In this part I wanted to find out at which strain along [11-20] under uniaxial stress the density of TaNbCo6 (P-6m2) reaches 10.81 g/cm³, within 0.01 g/cm³. To answer this I ran calculations with PBE in VASP. I could only run the calculations at -1.5, -0.75, 0, +0.75 and +1.5 %.

For a starting point I chose 0 %. This gave 10.89 g/cm³.

Because stretching a crystal usually lowers its density, and my value was too high, I tried +1.5 % next and obtained 10.81 g/cm³.

Since this lies within the tolerance, I took it as the final result and stopped.